This workflow looks for the biaxial strain in the (001) plane that brings the minimum direct gap of Zr2BrN2Cl (Pmm2) to 2.341 eV, with a tolerance of 0.010 eV. The calculations use r2SCAN in Quantum ESPRESSO 7.5. Before these calculations, the structures had been relaxed with a different method, PBE+D3(BJ). No run can be made at settings other than -0.8, 0, +0.8 and +1.6 %.

A first run is made at +1.6 %. It gives 2.105 eV. The first run used the setting at one end of the available range, and its result was too low. Only settings on one side of it remain, so the next run uses +0.8 %, which gives 2.179 eV. The last two results define a straight line that reaches the target at about −0.95 %. Since the closest setting available is −0.8 %, the next run uses it and gives 2.336 eV. The search is complete after three runs, because this value is within the tolerance.

The runs discussed so far appear below, listed in the order in which they were made.

```
strain (%)  minimum direct gap (eV)
1.6                           2.105
0.8                           2.179
−0.8                          2.336
```